We're looking among 10 crystals of three elements for one with a bulk modulus of 61.8 GPa, give or take 4.0 GPa. Each candidate is calculated with RPBE+D3 in VASP, one after the other. The table below lists the mean nearest-neighbour distance for every candidate, taken from earlier calculations.

```
candidate                  mean nearest-neighbour distance (Å)
Al2SbAs (P-4m2)                                           2.55
InB3As4 (P-43m)                                           2.22
SrSnO3 (cubic perovskite)                                 2.23
BiIO (P4/nmm)                                             2.73
InB3N4 (P-43m)                                            1.72
BiClO (P4/nmm)                                            2.60
BiBrO (P4/nmm)                                            2.65
InB3P4 (P-43m)                                            2.10
InB3Sb4 (P-43m)                                           2.41
BaSnO3 (cubic perovskite)                                 2.27
```

So for crystals of three elements, the earlier results suggest a rule: when the mean nearest-neighbour distance is larger, the bulk modulus is mostly lower. We use that to pick candidates.

1. The first candidate is BiClO, which gives 48.3 GPa.
2. The value is below the target, so we move to Al2SbAs, with its smaller mean nearest-neighbour distance of 2.55 Å. It gives 60.4 GPa.

That meets the target of 61.8 GPa within the tolerance, so this crystal is the answer. The search took two runs.